This section describes a search among 12 crystals of space group Imm2 that contain phosphorus for one whose band gap equals 1.19 eV, within 0.06 eV. Each candidate is calculated individually with rev-vdW-DF2 in CP2K 2026.2. Earlier calculations provide the mean nearest-neighbour distance for every candidate, as summarised in the following table.

<table>
<tr><th>candidate</th><th>mean nearest-neighbour distance (Å)</th></tr>
<tr><td>Al2GaAs2P</td><td>2.42</td></tr>
<tr><td>TaNbAsP</td><td>2.57</td></tr>
<tr><td>AlIn2As2P</td><td>2.50</td></tr>
<tr><td>AlIn4AsP4</td><td>2.54</td></tr>
<tr><td>Ga3SbAsP</td><td>2.50</td></tr>
<tr><td>P3N5</td><td>1.68</td></tr>
<tr><td>B3AsP2</td><td>1.98</td></tr>
<tr><td>Al3SbAsP</td><td>2.49</td></tr>
<tr><td>In3SbAsP</td><td>2.68</td></tr>
<tr><td>TaNbP2</td><td>2.54</td></tr>
<tr><td>GaIn2P3</td><td>2.45</td></tr>
<tr><td>Ga2InP3</td><td>2.41</td></tr>
</table>

Earlier results for crystals of space group Imm2 that contain phosphorus show that those with a larger mean nearest-neighbour distance mostly have a smaller band gap. This relation is used to guide the choice of candidates.

Starting with In3SbAsP, the result obtained is 0.00 eV. The value lies below the target. The search therefore moves to Ga2InP3, whose mean nearest-neighbour distance of 2.41 Å is smaller, and obtains 0.88 eV. This is too low, so a crystal with a smaller mean nearest-neighbour distance is chosen next: B3AsP2, with a mean nearest-neighbour distance of 1.98 Å. It gives 1.23 eV. The value agrees with the target of 1.19 eV within the tolerance, so this crystal is the one being looked for.